r2SCAN calculations with Quantum ESPRESSO 7.5 locate the pressure giving MgH2 (rutile) an effective hole mass of 1.037 mₑ (tolerance 0.006 mₑ). All crystal structures had been relaxed with PBE prior to these calculations. Calculations are available only at 0, 4, 8 and 16 GPa.

We begin at 0 GPa and obtain 1.058 mₑ. An end setting was tried first, and its result exceeded the target. Settings on one side are left, so 4 GPa is run next, yielding 1.026 mₑ. The search ends without a match. The target of 1.037 mₑ falls between the results for 0 GPa and 4 GPa, adjacent settings, yet neither is within tolerance. The nearest is 4 GPa (1.026 mₑ). Interpolating linearly, the target would be reached at about 2.6 GPa.